# Search over biaxial strain in the (0001) plane for a chosen band gap of MoS2 (P6_3/mmc)

The question is which biaxial strain in the (0001) plane brings the band gap of MoS2 (P6_3/mmc) to 1.24 eV, within 0.01 eV. Each run uses G0W0@PBE in ABINIT. All crystal structures had first been relaxed with PBE+D3(BJ). Only the settings -4.5, -3, -1.5 and 0 % are available for runs.

At 0 %, the result is 1.14 eV. The first run sat at the edge of the settings and fell short. Only one side is left to try. -1.5 % comes next and yields 1.19 eV. A linear estimate from the last two runs puts the target near -3.0 %. The closest setting, -3 %, yields 1.24 eV. The result lies within tolerance, and the search is complete after three runs.